Target: transverse strain of Al2GaAs3 (P3m1) equal to 0.41 % ± 0.04 %, varying the strain along [1-100] under uniaxial stress. Method: PBEsol, run in VASP. Runs can be performed at -1.6, -0.8, +0.8 and +1.6 %, and at no other setting.

Starting at +0.8 %, the result is -0.20 %. The setting -0.8 % is chosen next, since the value so far is too low and a crystal that is stretched in one direction usually shrinks across it. The calculation at -0.8 % gives 0.20 %. Assuming a straight line through the last two results, the target lies near -1.64 %. The run is made at the closest available setting, -1.6 %, and gives 0.41 %. The deviation from 0.41 % is within the tolerance. The search is complete after three runs.